The aim is to find, among 11 crystals of three elements, one with a band gap of 4.241 eV to within 0.200 eV. I compute the band gap for one candidate at a time using HSE06 in VASP. For the crystal structures, I relied on a prior relaxation performed with LDA.

Each candidate's mean atomic mass is known in advance, as listed in the following table.

| candidate | mean atomic mass (u) |
|---|---|
| PbSnS2 (Pmm2) | 97.5 |
| InAlN2 (I-42d) | 42.5 |
| In2Si2O7 (C2/m) | 36.2 |
| SiSe2O6 (P2_1/c) | 31.3 |
| SiPbO4 (Pmn2_1) | 49.9 |
| TiSnO4 (Cmmm) | 38.4 |
| In2AsP (P-4m2) | 83.9 |
| Hg3TeS2 (P3m1) | 132.2 |
| In3BN4 (Cm) | 51.4 |
| TiSi5N8 (I-4) | 21.5 |
| GaInS3 (R3c) | 56.1 |

I guide the selection by a trend seen in earlier results for crystals of three elements: a higher mean atomic mass mostly comes with a smaller band gap.

SiPbO4 is calculated first and gives 1.756 eV. The result falls short of the target. I therefore choose TiSi5N8, whose mean atomic mass is lower at 21.5 u, and obtain 4.260 eV. TiSi5N8 reaches the target with 4.260 eV, after two runs in total.